To find the biaxial strain in the (001) plane at which BeSO4 (I-4) has a band gap of 8.986 eV (within 0.007 eV), I ran a series of HSE06@PBE calculations in GPAW. The crystal structures had been relaxed with PBEsol before these calculations. No settings other than -2, -1, 0, +1 and +2 % can be used for the runs.

At +2 %, the calculation gives 8.956 eV. An extreme setting was used first, and the value it produced is too low. The remaining options are all on one side, so the next run is at +1 %, with the result 8.990 eV. This lies within the tolerance, so the search ends here.